Here I try to find, out of 11 sheets that contain bromine, one whose band gap is 0.4 eV within 0.1 eV. Each candidate is calculated separately with vdW-DF-cx in SIESTA 5.4.2.

Earlier calculations provide the mean nearest-neighbour distance for each candidate, as follows.

```
candidate          form  mean nearest-neighbour distance (Å)
CdPb2Br6   single layer                                2.862
PbIBr          3 layers                                3.122
YCBr           2 layers                                2.185
NiCuBr4    single layer                                2.534
FeNiBr4    single layer                                2.558
NbAlBr2N2  single layer                                2.198
CoNiBr4    single layer                                2.541
CoSBr      single layer                                2.286
BiSbBr6        2 layers                                2.856
PbBr2      single layer                                3.052
NiSnBr4    single layer                                2.649
```

I chose candidates with this in mind: among sheets that contain bromine, earlier results show that the band gap is mostly larger where the mean nearest-neighbour distance is larger. The first candidate is PbIBr, with a band gap of 2.3 eV. That is too high, so I take a crystal with a smaller mean nearest-neighbour distance next: NiSnBr4, with 2.649 Å. It gives 0.4 eV. It matches the target of 0.4 eV, so the search ends with this crystal.